Adjusting biaxial strain in the (11-20) plane to set the bulk modulus of AlBP2 (P3m1)

The question was at which biaxial strain in the (11-20) plane the bulk modulus of AlBP2 (P3m1) reached 112 GPa, within 1 GPa. It was answered with PBEsol calculations in Quantum ESPRESSO 7.5. Runs were available for -1, -0.5, 0, +0.5 and +1 %, and only for these.

Starting at 0 %, the calculation returned 108 GPa. Too low so far. The direction could not be told from one run, so a run at -0.5 % was added, which gave 112 GPa. This was within the tolerance, and the search ended after two runs.